**Tuning the density of DyAs (rock salt) by strain along [110] under uniaxial stress**

We search for the strain along [110] under uniaxial stress that brings the density of DyAs (rock salt) to 8.088 g/cm³ ± 0.010 g/cm³, using MACE-MPA-0 in MACE. No settings other than -3.6, -2.4, -1.2 and 0 % can be run.

The first run, at -2.4 %, gives 8.060 g/cm³. The value so far is too low. Since stretching a crystal usually lowers its density, the next run uses -3.6 %, which gives 8.108 g/cm³. The search ends without a match. The results at -3.6 % and -2.4 %, which are neighbours among the available settings, bracket 8.088 g/cm³, yet both fall outside the tolerance. -3.6 % comes closest, at 8.108 g/cm³. Linear interpolation puts the target near -3.1 %.